At which pressure does the lattice parameter a of Mg2Si (antifluorite) reach 6.29 Å, within 0.01 Å? We answer this with PBE calculations in SIESTA 5.4.2. Runs are only possible at the settings 0, 1.5, 3 and 4.5 GPa.

At 0 GPa, the calculation gives 6.40 Å. Pressure usually shortens the lattice parameters. With the value so far too high, the search continues at 3 GPa, which yields 6.29 Å. The result lies within the tolerance, and the search ends after two runs.